The aim here is to find the biaxial strain in the (100) plane at which Ba4ZrTiSn2O12 (I4/mmm) attains a minimum direct gap of 1.97 eV, to within 0.03 eV. The answer comes from calculations with PBEsol, run in Quantum ESPRESSO 7.5. Within this study, a crystal can be computed at -1, 0, +1 and +2 % only.

At 0 %, the starting point, the calculation returns 2.16 eV.

Because the value is above the target and its trend is not yet known, the next run is placed at +2 %. It gives 1.78 eV.

Drawing a straight line through the last two points places the target near +1.0 %. The run is made at +1 %, the nearest possible setting, and returns 1.97 eV.

This meets the target within the tolerance, and three runs were needed in all.